### Matching a target density among crystals of space group Pm-3m that contain oxygen

Among 8 crystals of space group Pm-3m that contain oxygen, one with a density of 4.107 g/cm³, within 0.200 g/cm³, was sought. Candidates were calculated one after another with PET-OMAD-S, using UPET. Each candidate's mean atomic mass had been known before the search and is given here.

\begin{tabular}{lr}
\hline
candidate & mean atomic mass (u) \\
\hline
BaSr3O4 & 58.0 \\
ZnCd3O4 & 58.3 \\
Na8S3O & 24.7 \\
CaCd3O4 & 55.2 \\
Ca4S3O & 34.1 \\
Zn4SO3 & 42.7 \\
Sr3SnO & 79.5 \\
CdHg3O4 & 97.3 \\
\hline
\end{tabular}

For crystals of space group Pm-3m that contain oxygen, earlier results indicated that the density was mostly higher where the mean atomic mass was higher. This rule guided the search.

For the first candidate, Zn4SO3, the result was 6.258 g/cm³. Too high. The search moved to a lower mean atomic mass and chose Na8S3O, at 24.7 u, which gave 1.985 g/cm³. A linear estimate from the last two results placed the target near a mean atomic mass of 33.6 u. The closest candidate left was Ca4S3O, with 34.1 u, which gave 2.764 g/cm³. The search stopped at this point. Its guiding rule, applied to the results obtained so far, pointed to a mean atomic mass between 34.1 u and 42.7 u. No untried candidate had a mean atomic mass in that interval. The nearest value found was 2.764 g/cm³, for Ca4S3O.